Here the aim is to adjust the biaxial strain in the (0001) plane until the maximum zone-centre phonon frequency without LO shift of CoTe (NiAs type) comes within 0.6 cm⁻¹ of 231.1 cm⁻¹. Each run is a calculation with MACE-MPA-0 in MACE. The available settings are limited to -1.5, -0.75, 0, +0.75 and +1.5 %, and the answer must be sought among these.

Our starting point is 0 %, which gives 228.2 cm⁻¹. The value is below the target, but one run alone does not show which way to move. A second run at +0.75 % yields 224.4 cm⁻¹. A linear estimate from the last two runs places the target near −0.57 %. The closest setting we can use is −0.75 %, and there the result is 230.9 cm⁻¹. The value agrees with the target of 231.1 cm⁻¹ within the tolerance, which concludes the search after three runs.